## Share of Sr replaced by Ca needed for a chosen band gap in SrO (rock salt)

Question: at which share of Sr replaced by Ca does the band gap of SrO (rock salt) come to 3.351 eV, within 0.008 eV? I answer it with PBE calculations in FLEUR. The geometries come from an earlier PBEsol relaxation. My choice is limited to 0, 25, 50, 75 and 100 %.

First run, at 100 %: 3.644 eV. I started at one end of the available settings and the value was too high. Every remaining setting lies on one side. With 50 % the value is 3.334 eV. The results at 50 % and 100 % bracket the target. At 75 %, between them, I get 3.355 eV. This result is within the tolerance, so no further runs are needed. Interpolating between runs, I expect exactly 3.351 eV at about 70.2 %.

The runs described above, in the order they were made:

| share replaced (%) | band gap (eV) |
|---|---|
| 100 | 3.644 |
| 50 | 3.334 |
| 75 | 3.355 |